# Screening crystals that contain niobium for a target density

Aim: a crystal among 13 crystals that contain niobium with a density of 8.44 g/cm³, within 0.20 g/cm³. Method: r2SCAN+D3(BJ)+SOC in the unnamed plane-wave code, one candidate at a time.

The candidates and their known mean atomic masses:

\begin{tabular}{lrr}
\hline
candidate & structure & mean atomic mass (u) \\
\hline
Ta7NbN8 & P-6m2 & 92.0 \\
Nb3B2 & P4/mbm & 60.1 \\
Nb2VCN2 & I4/mmm & 46.1 \\
NbV5C3 & P31m & 42.6 \\
Ta3NbC4 & Pm-3m & 85.5 \\
Ta5Nb3N8 & Amm2 & 81.0 \\
ZrNb2CN2 & I4/mmm & 52.8 \\
NbN & NiAs type & 53.5 \\
TaNb7N8 & P-6m2 & 59.0 \\
Nb2MoCN2 & I4/mmm & 53.6 \\
Ti3Nb3SiGe2 & P-62m & 66.2 \\
NbMo & Cmmm & 94.4 \\
Hf5NbC3 & P31m & 113.5 \\
\hline
\end{tabular}

In earlier results for crystals that contain niobium, the ones with a higher mean atomic mass have mostly shown a higher density. This guides which candidate I try next.

For the first candidate, Nb2VCN2, the result is 7.45 g/cm³. Too low. The next candidate has a higher mean atomic mass: Nb2MoCN2 (53.6 u). The result is 8.39 g/cm³. That matches the target of 8.44 g/cm³ within the tolerance, and I stop after two runs.